Which of 11 films that contain zinc has an electron affinity of 4.6 eV, within 0.1 eV? I calculate the electron affinity one candidate at a time with r2SCAN in VASP. Earlier calculations supply the following band gaps for the candidates.

```
candidate,crystal structure,film,band gap (eV)
MgZnSe2(110),I-42d,6.2 Å,2.89
Zn2AgBO4(100),I-42m,4.7 Å,1.49
ZnTe(110),zinc blende,13.1 Å,2.16
Zn3Hg2SeS4(11-20),R3m,7.9 Å,1.75
MgZn2Te3(11-20),P3m1,4.4 Å,3.01
ZnAlAsSe(11-20),R3m,6.0 Å,1.35
MgZn2Cd2Te5(11-20),R3m,8.9 Å,2.18
MgZn3Cd2S6(10-10),P31m,17.6 Å,2.64
MgZn2CdS4(010),Cm,3.9 Å,3.45
ZnHgS2(10-10),P6_3mc,10.2 Å,1.05
ZnCd2S3(100),C2,18.0 Å,2.04
```

Among films that contain zinc, a larger band gap has mostly gone with a smaller electron affinity in earlier results. This guides which candidate I try next.

The search begins with MgZn3Cd2S6(10-10), with an electron affinity of 3.7 eV.

Since the value falls short, I move to a smaller band gap and choose Zn3Hg2SeS4(11-20) (1.75 eV). The result is 4.3 eV.

Fitting a straight line to the last two results gives a band gap of about 1.30 eV. The nearest candidate left is ZnAlAsSe(11-20), at 1.35 eV, which gives 4.4 eV.

That is too low, so I turn to a crystal with a smaller band gap: ZnHgS2(10-10), at 1.05 eV. It gives 4.6 eV.

It matches the target of 4.6 eV, and I stop after four runs.